**Finding the pressure that gives ZrSnPb2O6 (Amm2) a target mean nearest-neighbour distance**

I searched for the pressure that gives ZrSnPb2O6 (Amm2) a mean nearest-neighbour distance of 2.1161 Å, accepting a deviation of 0.0010 Å. All runs used PET-OMat-S with UPET 0.3.1. Calculations can only be run at the following settings: 0, 3, 6 and 9 GPa.

At 6 GPa, the calculation gives 2.1088 Å.

Because pressure usually brings the atoms closer together, and the current value is too low, the appropriate next step is 3 GPa. The run there gives 2.1156 Å.

This agrees with 2.1161 Å within the tolerance, so no further runs are needed.